**Search among crystals of four elements for a target band gap**

Target: a band gap of 2.0 eV, within 0.1 eV. Candidates: 11 crystals of four elements. Method: PBEsol in the unnamed plane-wave code, one candidate per run. Earlier calculations give the mean nearest-neighbour distance of each candidate:

```
candidate           mean nearest-neighbour distance (Å)
YAl2InN4 (I-4m2)                                   2.03
TaWMo2N4 (Amm2)                                    2.17
SrMg2InSn (I4mm)                                   3.00
LiPTeO6 (Imma)                                     1.80
ScZrTaO6 (P4_2nm)                                  2.01
ZnCd3Te2Se2 (P3m1)                                 2.64
TiNb2VO8 (Cm)                                      1.89
ZrMoSiC (R3m)                                      2.28
Ta4Co6CuAg (Cm)                                    2.45
YScTa2O8 (Cm)                                      1.97
Al2InBN4 (P-42m)                                   1.77
```

Previous results on crystals of four elements indicate that the band gap is mostly smaller when the mean nearest-neighbour distance is larger. This trend directs the search. First, TaWMo2N4 is calculated. Result: 0.0 eV. Below target, so the next candidate is LiPTeO6, with a smaller mean nearest-neighbour distance of 1.80 Å. It gives 1.8 eV. Since the value is below the target, the search moves to a smaller mean nearest-neighbour distance. Al2InBN4, at 1.77 Å, yields 2.0 eV. The search ends with this crystal.